The question is at which biaxial strain in the plane normal to [001] the pressure of Cu2ZnSnS4 (I-4) reaches −0.8 GPa, within 0.1 GPa. Calculations with PBE in the unnamed plane-wave code answer it. The available settings are limited to +0.75, +1.5, +2.25 and +3 %.

The first run is at +0.75 %. It gives −0.4 GPa.

The current value is too high. From physics, stretching a crystal lowers the pressure in it. The search therefore moves to +1.5 %. This run gives −0.8 GPa.

That meets the target of −0.8 GPa. No further runs are needed.